Which of 12 crystals of two elements has a density of 4.85 g/cm³, within 0.20 g/cm³? To answer this, the density is computed with r2SCAN, using VASP, for one candidate at a time. Each candidate's mean atomic mass is known beforehand and appears in the following table.

```
candidate           mean atomic mass (u)
Fe3Si (Cu3Au type)                 48.91
TiSe2 (I4_1/amd)                   68.60
Cu3Pt (Cu3Au type)                 96.43
Rb3Bi (Fm-3m)                     116.35
Si9C (Cm)                          26.48
V2In (I4/mmm)                      72.23
ZrCd3 (Cu3Au type)                107.11
SiC (WC type)                      20.05
ZnAl2 (CdI2 type)                  39.78
Si3Sn (P-4m2)                      50.74
Ag2Te (I4/mmm)                    114.45
Lu2S3 (Pnma)                       89.22
```

For crystals of two elements, earlier results show a general trend: where the mean atomic mass is higher, the density is mostly higher. This trend guides the choice.

The calculation for ZrCd3, the first candidate, gives 8.42 g/cm³.

The value exceeds the target. The next choice is TiSe2, which has a lower mean atomic mass of 68.60 u, and the calculation gives 4.95 g/cm³.

Since this result is within the tolerance of the target value, the search among the candidates is complete.